The question here is at which biaxial strain in the (001) plane the minimum direct gap of Si2Ge3SnN8 (Pm) comes to 3.52 eV, to within 0.01 eV. Calculations with mBJ in VASP are used to find it. All structures had first been relaxed with r2SCAN, and the calculations were then done on those structures. For this question, results are available only for 0, +1.2, +2.4 and +3.6 %.

A first run at 0 % gives a value of 3.55 eV.

Too high at the first, end-of-range setting. That leaves settings on one side only. The next, +1.2 %, gives 3.52 eV. This is within the tolerance, so the search ends here.